We search among 10 crystals that contain zinc for a crystal with an effective hole mass of 0.122 mₑ, within 0.010 mₑ. We calculate the effective hole mass for one candidate at a time with rSCAN in GPAW.

For each candidate, the minimum direct gap is known from earlier calculations, as the following table shows.

```
candidate    structure  minimum direct gap (eV)
ZnS        zinc blende                     2.72
ZnCdTe2           P3m1                     1.21
ZnSe       zinc blende                     1.88
ZnBeS2            P3m1                     3.82
MgZn2Te3          P3m1                     1.86
MgZn2Se3          P3m1                     2.09
ZnTe       zinc blende                     1.80
MgZnO2            P3m1                     2.13
HgZnTe2           P3m1                     0.45
MgZn2S3           P3m1                     2.90
```

Earlier results for crystals that contain zinc show that those with a larger minimum direct gap mostly have a larger effective hole mass, and this guides the choice of candidates.

1. Our first calculation, for ZnBeS2, gives 0.574 mₑ.
2. To bring the value down, we move to MgZn2Se3, which has a smaller minimum direct gap (2.09 eV). Its result is 0.350 mₑ.
3. The result lies above the target, which points to ZnCdTe2 with its smaller minimum direct gap of 1.21 eV. It yields 0.258 mₑ.
4. A smaller minimum direct gap should lower the result, so we calculate HgZnTe2, with 0.45 eV, and find 0.121 mₑ.

The search ends with HgZnTe2, whose value of 0.121 mₑ matches 0.122 mₑ within the tolerance.